# A search over biaxial strain in the (0001) plane for a given maximum zone-centre phonon frequency without LO shift in Li3N (P6/mmm)

The question is at which biaxial strain in the (0001) plane the maximum zone-centre phonon frequency without LO shift of Li3N (P6/mmm) reaches 673.1 cm⁻¹, to within 1.0 cm⁻¹. We answer it by calculation with PBEsol in Quantum ESPRESSO. The calculations are limited to a fixed set of settings, namely -2.4, -1.2, 0, +1.2 and +2.4 %, and no values in between are available.

The first calculation is done at 0 %. It gives 682.3 cm⁻¹. We are too high, but one run does not show which direction lowers the value. A second run at +2.4 % gives 692.8 cm⁻¹. The straight line through the two most recent results crosses the target close to -2.1 %. So we run at -2.4 %, the nearest setting, and get 673.6 cm⁻¹. With this the target of 673.1 cm⁻¹ is reached within the tolerance, and the search ends after three runs.